### Which share of Cr replaced by Al gives Cr2CdS4 (spinel) the wanted transverse speed of sound

Using UPET with PET-OMat-S, we vary the share of Cr replaced by Al for Cr2CdS4 (spinel) until its transverse speed of sound comes to 2.847 km/s, within 0.010 km/s. The setting can take the values 0, 25, 50, 75 and 100 %, and runs at intermediate settings are not possible.

We start at 100 % and obtain 2.885 km/s. Run one was made at the edge of the available settings. Its value was too high, which leaves settings on one side only. Setting 75 % comes next and gives 2.875 km/s. Drawing a straight line through the last two points gives about 5 %. The nearest setting we can use, 0 %, yields 2.406 km/s. With the target bracketed by 0 % and 75 %, we choose 50 % in between and obtain 2.845 km/s. The result is close enough to 2.847 km/s, and no further runs are needed. Between the calculated points, 2.847 km/s itself would fall at roughly 51.7 %.